## Matching a chosen surface energy among films that contain selenium: a worked exercise

There are 11 candidates, all of them films that contain selenium. We want one with a surface energy of 0.33 J/m², accurate to 0.01 J/m². The calculations use r2SCAN, run in VASP 6.6.1. The table lists the mean nearest-neighbour distance of each candidate. These values come from earlier calculations.

```
candidate	crystal structure	film	mean nearest-neighbour distance (Å)
GeSnSe2(110)	Cmc2_1	12.5 Å	2.61
ZnCdSe2(11-20)	R3m	8.3 Å	2.46
Cd2TeSe(11-20)	P3m1	4.4 Å	2.63
CdHgSeS(11-20)	R3m	8.5 Å	2.52
SrMgSe2(110)	P4/mmm	11.8 Å	2.80
SnPb4Se3S2(11-20)	R-3m	4.2 Å	2.73
LaCuSeO(100)	P4/nmm	6.0 Å	2.33
Zn3SeS2(010)	Imm2	5.8 Å	2.30
Pb3TeSe2(110)	P2/m	7.6 Å	2.88
Pb2SeS(100)	Pmn2_1	8.6 Å	2.80
ZnCdSeS(010)	Pmc2_1	21.1 Å	2.42
```

We can use a trend found in earlier results for films that contain selenium. In these crystals, the surface energy is mostly lower where the mean nearest-neighbour distance is larger. That guides our choice. The search begins with Cd2TeSe(11-20), which gives 0.23 J/m². The last result lies below the target. We pick CdHgSeS(11-20), since its mean nearest-neighbour distance of 2.52 Å is smaller. Its result is 0.27 J/m². A linear estimate from the last two results suggests a mean nearest-neighbour distance of about 2.36 Å. Among those left, LaCuSeO(100) is nearest, at 2.33 Å. Its result is 0.85 J/m². From the last two points, a straight line predicts a mean nearest-neighbour distance of roughly 2.50 Å. The nearest remaining crystal is ZnCdSe2(11-20), with 2.46 Å. It yields 0.33 J/m². The value matches the target within the tolerance. This crystal is the one sought, found after four runs.